Locating the biaxial strain in the (100) plane that gives SnO2 (rutile) a chosen volume per atom

This brief seeks the biaxial strain in the (100) plane that brings the volume per atom of SnO2 (rutile) to 11.75 Å³ within 0.02 Å³, using r2SCAN in the unnamed plane-wave code. The available settings are limited to -3.6, -2.4, -1.2 and 0 %.

At -2.4 %, the first result is 11.87 Å³.

Current value: too high. As stretching a crystal usually gives it more volume, the search turns to -3.6 %, which returns 11.74 Å³.

The result is close enough to the target, and no further runs are needed.

An exact value of 11.75 Å³ would lie at roughly -3.51 %, interpolated between runs.